### Screening crystals that contain scandium for a given formation energy

Which of 12 crystals that contain scandium has a formation energy of -2.435 eV/atom, within 0.080 eV/atom? The formation energy is calculated with PBE in GPAW, one candidate at a time. Earlier calculations give the mean nearest-neighbour distance of each candidate:

```
candidate   structure  mean nearest-neighbour distance (Å)
YSc2InN4       P4/mmm                                 2.29
NaScAg2As2      P-62m                                 2.76
Sc2ZnPb        P4/mmm                                 2.99
ScVSiGe          P2_1                                 2.52
ScNbSi2        Pmc2_1                                 2.55
ScGaO3            R3c                                 2.00
ScAl6Cu6         Immm                                 2.58
Sc2Ru2SiGe     Pmn2_1                                 2.57
ScBN2            C2/m                                 1.65
BaScGeH         P-6m2                                 2.55
Sr2ScBiO6        Imm2                                 2.23
YSc2N3           C2/m                                 2.27
```

The search is guided by earlier results for crystals that contain scandium, in which a larger mean nearest-neighbour distance mostly came with a higher formation energy.

The first candidate is ScNbSi2. Its formation energy comes out as -0.733 eV/atom. Above target, so the next candidate is ScGaO3, with a smaller mean nearest-neighbour distance of 2.00 Å. It gives -2.635 eV/atom. The result falls short of the target. Next comes Sr2ScBiO6, whose mean nearest-neighbour distance is larger at 2.23 Å. Result: -2.381 eV/atom. This matches -2.435 eV/atom within the tolerance. The search ends here.